The task is to find which of 9 crystals of space group Cmmm that contain ruthenium has a maximum zone-centre phonon frequency without LO shift of 380.27 cm⁻¹, within 20.00 cm⁻¹. The maximum zone-centre phonon frequency without LO shift is calculated for one candidate at a time with PBEsol in the unnamed code.

The candidates and their mean nearest-neighbour distance, known from earlier calculations, are as follows.

```
candidate  mean nearest-neighbour distance (Å)
Al3PtRu2                                2.5642
Al7Ru                                   2.7258
TiAl5Ru6                                2.5747
V5Ru                                    2.5425
NbRuO4                                  1.9964
Ta2CuRu                                 2.7345
VRu2WO8                                 1.9254
Al3CoRu2                                2.5134
IrRuO4                                  1.9433
```

The selection relies on a trend seen in earlier results for crystals of space group Cmmm that contain ruthenium: a larger mean nearest-neighbour distance mostly accompanies a lower maximum zone-centre phonon frequency without LO shift.

1. For the first candidate, V5Ru, the maximum zone-centre phonon frequency without LO shift comes out as 310.08 cm⁻¹.
2. The result is too low. The next candidate therefore has a smaller mean nearest-neighbour distance: Al3CoRu2, at 2.5134 Å, which gives 387.15 cm⁻¹.

This lies within the tolerance, which identifies this crystal as the one sought.